Finding the biaxial strain in the (110) plane that gives LuNi2B2C (I4/mmm) the wanted strain normal to the plane

Problem: at which biaxial strain in the (110) plane does the strain normal to the plane of LuNi2B2C (I4/mmm) reach 0.4 %, to within 0.1 %? We answer this with r2SCAN calculations in VASP 6.6.1. Keep in mind that calculations are available only at -1, -0.5, +0.5 and +1 %, so the answer has to be one of these settings.

At +0.5 %, the first calculation yields −0.3 %.

So far the result is too low. Recall that a crystal that is stretched in a plane usually gets thinner across it. Following that, we try −1 % next and obtain 0.6 %.

A linear estimate from the last two points puts the target near −0.67 %. We take the closest setting, −0.5 %, and obtain 0.3 %.

That is within the tolerance, which ends the search after three runs.